This section searches 10 crystals of space group C2/m for a density of 5.944 g/cm³ ± 0.300 g/cm³. Calculations use LDA in VASP, one candidate at a time. Each candidate is listed with its known mean atomic mass.

```
candidate  mean atomic mass (u)
Si3Sn                      50.7
Li3Ti2O4                   20.1
Te                        127.6
Si                         28.1
TaSb2                     141.5
Bi                        209.0
Mg2C3                      16.9
In2Se3                     93.3
MgF2                       20.8
InSe                       96.9
```

Among crystals of space group C2/m, a higher mean atomic mass has mostly gone with a higher density in earlier results, and the search uses this.

First calculated: Si3Sn, with a density of 3.706 g/cm³.

This is too low, so a crystal with a higher mean atomic mass is next: InSe, with 96.9 u. It gives 6.506 g/cm³.

Linear estimate from the last two results: mean atomic mass ≈ 87.6 u. Nearest remaining candidate: In2Se3 (93.3 u), result 6.350 g/cm³.

No untried candidate has a mean atomic mass in the interval from 50.7 u to 93.3 u, which is where the results so far and the search rule place the wanted crystal. The search therefore ended without finding it. The closest result was 6.350 g/cm³, obtained for In2Se3.